# Pressure as a handle on the change in volume per atom of BaLiF3 (cubic perovskite)

The goal is to find the pressure at which the change in volume per atom for BaLiF3 (cubic perovskite) comes to -2.20 %, within 0.30 %. I ran PBEsol calculations in VASP 6.6.1 at several settings. Keep in mind that runs are only possible at 2, 4, 6 and 8 GPa, so the answer has to be one of those settings.

First run: 8 GPa, giving -7.93 %.

That first value was too low, and because it came from the setting at the edge of the range, there's just one direction left to try. 4 GPa came next and gave -4.42 %.

Going by a straight line through the previous two points, the target should be near 1.5 GPa. At 2 GPa, the nearest setting on offer, the result is -2.36 %.

That's within the tolerance, so the search is done.